The aim is to find the share of Sb replaced by As for which AlGa2InSb4 (Pm) has a lattice parameter c of 7.6355 Å, with a tolerance of 0.0300 Å. Each run is a calculation with PET-MAD-S 1.6 in UPET. Calculations are available only at the following settings: 0, 25, 50, 75 and 100 %.

Starting at 50 %, we obtain 7.3719 Å. The result is below the target. A single run does not tell us the direction, so a second one follows at 100 %, giving 7.0669 Å. A straight line through the two latest points meets the target at roughly 7 %, so the next run is at the nearest available setting, 0 %. It yields 7.6339 Å. This is within the tolerance, so the search stops here.

The following table gathers the runs discussed above and keeps the order in which they were made.

```json
[
  {"share replaced (%)": 50, "c (Å)": 7.3719},
  {"share replaced (%)": 100, "c (Å)": 7.0669},
  {"share replaced (%)": 0, "c (Å)": 7.6339}
]
```